Which thickness of a film with (110) faces gives HgTe (zinc blende) a minimum direct gap of 0.657 eV within 0.020 eV? Runs with PBE in VASP answer this. Runs are possible only at 7.1, 9.4, 11.8 and 14.1 Å.

The first run, at 14.1 Å, gives 0.263 eV. 9.4 Å is tried next, as the first run, made at the outermost setting, came out too low and left settings on one side only. Result: 0.658 eV. The search is complete after two runs, as this result lies within tolerance.